I wanted to find the share of Hg replaced by Cd at which Zn5Hg3S8 (Pm) has a density of 5.9 g/cm³, give or take 0.1 g/cm³, and used LDA in VASP to get there. For this I'm restricted to runs at 0, 33.3, 66.7 and 100 %.

At 100 % the first calculation gives 4.6 g/cm³. A run at one limit of the range gave a value that is too low. The search can only move inward from there. Next comes 33.3 %, with a result of 5.5 g/cm³.

Fitting a straight line to the last two points puts the target near 4 %, so I ran the closest available setting, 0 %, and got 5.9 g/cm³. That meets the target within the tolerance, after three runs.